Finding a crystal with a given formation energy among crystals of space group R3m that contain selenium

Using LDA in VASP, I calculate the formation energy of 11 crystals of space group R3m that contain selenium one at a time until one reaches -0.3595 eV/atom within 0.0300 eV/atom. The mean atomic mass of all candidates is known beforehand. It is given in the following table.

```
candidate,mean atomic mass (u)
GaAgSeO,68.1
AgBiSe2,118.7
In2TeSe,109.1
AlAgSeS,61.5
MgZnSe2,61.9
WSe2,113.9
BiAsTe2Se,123.6
Sn4Se3S5,72.7
TlBiTeSe,155.0
GaSe,74.3
ZrSeS,67.4
```

Among crystals of space group R3m that contain selenium, a higher mean atomic mass has mostly gone with a higher formation energy in earlier results, and this guides my choice. The search begins with GaAgSeO. Its formation energy is -0.5989 eV/atom. Below the target. A crystal with a higher mean atomic mass comes next, GaSe with 74.3 u, giving -0.5433 eV/atom. Too low, so I move to a higher mean atomic mass and pick In2TeSe (109.1 u). The result is -0.3590 eV/atom. The result lies within the tolerance, so this crystal is the one sought.